The question for CoPtSeO (R3m) is at which strain along [1-100] under uniaxial stress its density reaches 10.021 g/cm³, within 0.005 g/cm³. We answer it with PW91 calculations in SIESTA. We cannot choose the setting freely, because runs are possible only at 0, +0.75, +1.5 and +2.25 %.

Our first run is at +1.5 %. It gives 10.048 g/cm³. Our current result is too high. We know from physics that stretching a crystal usually lowers its density. This points to +2.25 % as the next setting, and the calculation gives 10.018 g/cm³. Since this lies within the tolerance, no further runs are needed. In total the search took two runs. Interpolating between the calculated points gives about +2.175 % as the setting for exactly 10.021 g/cm³.